## Screening crystals of space group P-6m2 for a given volume per atom

Using GPAW 26.7.0 with PBE+D3(BJ), we calculate the volume per atom of one candidate at a time until one of the 9 crystals of space group P-6m2 comes within 0.200 Å³ of 23.024 Å³.

The table below lists the mean atomic mass of each candidate, which is already known.

| candidate | mean atomic mass (u) |
|---|---|
| V3ReSe4S4 | 65 |
| TiMo3S8 | 49 |
| Ga2TeSe | 87 |
| ZrReTe2S2 | 99 |
| TaAlS4 | 56 |
| WMo2SnSe8 | 94 |
| ZrWTeS3 | 83 |
| HfWS4 | 82 |
| HgSiN2 | 64 |

We can use what is known about crystals of space group P-6m2. In earlier results, those with a higher mean atomic mass mostly had a larger volume per atom, and we choose the next candidate accordingly.

1. For V3ReSe4S4, our first candidate, the calculation gives 17.986 Å³.
2. To bring the result up, we pick a crystal with a higher mean atomic mass, namely Ga2TeSe at 87 u. The calculation gives 27.289 Å³.
3. The linear estimate gives a mean atomic mass of about 77 u. The nearest candidate left is HfWS4, whose mean atomic mass is 82 u, and its result is 19.263 Å³.
4. Fitting a straight line through the last two points, we aim for a mean atomic mass of about 84 u. That leads us to ZrWTeS3 (83 u), which gives 20.381 Å³.

After four runs, the search ends without a match. The results so far, together with the rule that guided the search, place the wanted crystal at a mean atomic mass between 83 u and 87 u, but none of the untried candidates falls in that range. The closest result was that of ZrWTeS3, at 20.381 Å³.